PBE+D3(BJ) calculations in GPAW are used to find the strain along [100] under uniaxial stress at which Mo4Se7S (Pm) has a minimum direct gap of 1.071 eV, to within 0.004 eV. Runs are limited to -2.4, -1.2, 0, +1.2 and +2.4 %.

Run 1 at 0 % yields 1.044 eV. Below target. To find the direction, a second run at +1.2 %: 1.064 eV. The last step moved toward the target but fell short, so +2.4 % is next. It gives 1.082 eV. No setting meets the tolerance. The target of 1.071 eV lies between the results for +1.2 % and +2.4 %, two neighbouring settings, but neither is close enough. The closer one is +1.2 %, at 1.064 eV. A straight line between the two results reaches 1.071 eV at about +1.7 %.